# Exercise: finding a target longitudinal speed of sound among crystals of space group P-43m

The task is to find, among 10 crystals of space group P-43m, one with a longitudinal speed of sound of 7.24 km/s within 0.20 km/s. Candidates are calculated one after another using PET-OMat-S in UPET. The table below lists the mean atomic mass of each candidate, which is already known.

| candidate | mean atomic mass (u) |
|---|---|
| TaSi3Ge4 | 69.47 |
| Cd3HgSe4 | 106.71 |
| Na3CaYS4 | 36.24 |
| Mg3Cu3Bi4 | 109.95 |
| CdHg3Se4 | 128.76 |
| Al4AsP3 | 34.47 |
| Sc3GaN4 | 32.58 |
| Ga3InP4 | 55.99 |
| Ga3BP4 | 42.98 |
| MnCd3Te4 | 112.82 |

Previous work on crystals of space group P-43m shows that a higher mean atomic mass mostly comes with a lower longitudinal speed of sound, which gives us a sensible order in which to try the candidates.

1. The search begins with CdHg3Se4, for which the result is 2.95 km/s.
2. To bring the value up, we pick a crystal with a lower mean atomic mass: Na3CaYS4, at 36.24 u. This gives 5.12 km/s.
3. The value lies below the target, and the next choice is therefore Sc3GaN4, with a lower mean atomic mass of 32.58 u. Its result is 7.38 km/s.

This crystal meets the requirement, so no further candidates need to be checked.